At which biaxial strain in the (001) plane does the volume per atom of Cu3Au (Cu3Au type) reach 13.48 Å³, within 0.01 Å³? We answer this with CHGNet 0.3.0 calculations in the chgnet package. The accessible settings are restricted to 0, +1.2, +2.4 and +3.6 %.

Starting from 0 %, the calculation gives 13.42 Å³.

The value obtained so far is too low. It is known that stretching a crystal usually gives it more volume, so the search moves to +2.4 % and obtains 13.53 Å³.

From a straight line through the last two runs, the target lies near +1.3 %. Running at the nearest setting, +1.2 %, yields 13.48 Å³.

This lies within the tolerance, and the search ends after three runs.